A worked example: screening crystals of space group R-3 by minimum direct gap

Among 14 crystals of space group R-3, we look for one whose minimum direct gap comes to 2.2 eV, allowing 0.2 eV either way. We calculate the minimum direct gap with r2SCAN in VASP, one crystal at a time. These calculations did not relax the structures themselves. The structures had already been relaxed with PBEsol. Before we start, it helps to look at the known mean atomic mass of each candidate, listed below.

| candidate | mean atomic mass (u) |
|---|---|
| WTeO6 | 50.9 |
| SiPbB2O6 | 35.3 |
| Li16Ta2N8O | 22.3 |
| Ba2Hf7S16 | 81.5 |
| MgCdC2O6 | 25.7 |
| CaZnC2O6 | 22.5 |
| HfCdB2O6 | 40.9 |
| Mg3FeS8 | 32.1 |
| In6MoO12 | 51.4 |
| CrIn6O12 | 49.1 |
| La2TiZnO6 | 48.7 |
| Li2NbSbO6 | 32.5 |
| Li8HfO6 | 22.0 |
| LiNbO3 | 29.6 |

When we choose among the candidates, a pattern from earlier results helps. In crystals of space group R-3, those with a higher mean atomic mass mostly have a smaller minimum direct gap.

We start with La2TiZnO6, whose minimum direct gap comes out as 3.5 eV. Since the value exceeds the target, the next candidate should have a higher mean atomic mass. The calculation for In6MoO12, whose mean atomic mass is 51.4 u, gives 2.8 eV. The result is above the target. Moving to a higher mean atomic mass leads to Ba2Hf7S16, whose mean atomic mass is 81.5 u. The calculation gives 2.1 eV. That is within the tolerance, which means we have found the crystal we wanted.